# Finding the pressure that gives PdPb2 (I4/mcm) a chosen density

I tried to determine the pressure at which PdPb2 (I4/mcm) reaches a density of 12.51 g/cm³, allowing a deviation of 0.01 g/cm³. All runs were done with r2SCAN in VASP 6.6.1. The settings available to me were 0, 0.5, 1 and 1.5 GPa, and no others.

For a starting point I chose 0 GPa. This gave 12.27 g/cm³. The value so far was too low. Since pressure raises the density, I moved to 1 GPa, which gave 12.43 g/cm³. The straight line through the two most recent points meets the target at about 1.50 GPa, so I chose 1.5 GPa as the nearest possible setting. This gave 12.51 g/cm³. I reached the target at 1.5 GPa with a value of 12.51 g/cm³, after three runs.